## Which value of the pressure brings LaYAl2O6 (Imm2) to the wanted mean nearest-neighbour distance

My goal was a mean nearest-neighbour distance of 1.9627 Å for LaYAl2O6 (Imm2), within 0.0020 Å, by adjusting the pressure. I did the calculations in VASP at the LAK level. The settings available to me are 0, 3, 6, 9 and 12 GPa, and nothing in between.

The first calculation was at 6 GPa. It came out at 1.9786 Å. The last result was too high, and since pressure usually brings the atoms closer together, 9 GPa was the sensible next setting. That run gave 1.9704 Å. Following a straight line through the last two results, I expected the target near 11.8 GPa. So I tried 12 GPa, the nearest setting, and got 1.9626 Å. This meets the target of 1.9627 Å within the tolerance, and I ended the search after three runs.